# Control of the pressure to set the lattice parameter a of Hf3NbC4 (Pm-3m)

At which pressure does Hf3NbC4 (Pm-3m) attain a lattice parameter a of 4.55 Å (tolerance 0.01 Å)? This is addressed with PET-MAD-S 1.6 calculations performed in UPET. Calculations are available only at the following settings: 0, 4, 8 and 16 GPa.

The first setting, 0 GPa, yields 4.59 Å.

The current value is too high. Since pressure usually shortens the lattice parameters, the next run uses 8 GPa and gives 4.55 Å. This agrees with the target within the tolerance. The search ends after two runs.